## Adjusting the pressure to set the lattice parameter a of LuAl2BiO6 (Fm-3m)

The aim was to find the pressure that brings the lattice parameter a of LuAl2BiO6 (Fm-3m) to 7.368 Å, within a tolerance of 0.005 Å, on the basis of PBEsol calculations carried out in ABINIT. Runs can be carried out only at 0, 3, 6 and 9 GPa, with no intermediate settings.

Starting at 0 GPa, we obtain 7.432 Å.

It is known that pressure usually shortens the lattice parameters. As the value reached so far is too high, the search moves to the side this points to, where 3 GPa gives 7.399 Å.

According to a linear estimate from the last two runs, the target is reached at about 5.8 GPa. At 6 GPa, the closest available setting, we find 7.366 Å.

This value is within the tolerance, so the search ends after three runs.